# Finding the pressure at which MgZnSn2O6 (R3) reaches a target maximum zone-centre phonon frequency without LO shift

Here is how I found the pressure at which MgZnSn2O6 (R3) has a maximum zone-centre phonon frequency without LO shift of 611.2 cm⁻¹, to within 2.0 cm⁻¹. All runs were done with PBEsol in VASP. Bear in mind that the calculations can be set up at 0, 2, 4, 6 and 8 GPa and at no other settings.

To begin with I tried 6 GPa, which gave 641.1 cm⁻¹. It was too high, and without a second point I had no idea which way to go, so I ran 8 GPa as well, giving 651.5 cm⁻¹. Drawing a straight line through the last two results puts the target at roughly 0.2 GPa. The closest setting I could use was 0 GPa, and there the result was 610.4 cm⁻¹. Since this lies within the tolerance, the search was complete after three runs.